Which of 9 crystals that contain yttrium has a minimum direct gap of 0.50 eV (tolerance 0.10 eV)? Candidates are evaluated sequentially with PBE in ABINIT. Earlier calculations give the formation energy of each candidate:

```
candidate          formation energy (eV/atom)
YScGa4N6 (Cm)                         -0.8121
YSc6InN8 (C2/m)                       -1.5766
YBe2N2Cl (P-6m2)                      -0.9676
YGaIn2N4 (Cm)                         -0.3728
LuYO3 (P3m1)                          -3.4601
YScAl2O6 (R32)                        -3.2007
Y3Al3Ga2N8 (P3m1)                     -1.0088
YAlInN3 (Cm)                          -0.8135
KYO2 (R-3m)                           -2.7380
```

The selection is guided by earlier results for crystals that contain yttrium: in these, the minimum direct gap mostly falls as the formation energy rises.

Starting with LuYO3, the minimum direct gap is 4.12 eV. The next candidate, YScGa4N6, has a higher formation energy of -0.8121 eV/atom, chosen because the last result was too high. Its result is 2.64 eV. Since the result is too high, the next candidate has a higher formation energy. YGaIn2N4, with -0.3728 eV/atom, gives 0.58 eV. This crystal is therefore identified as the one sought, and no further candidates are examined.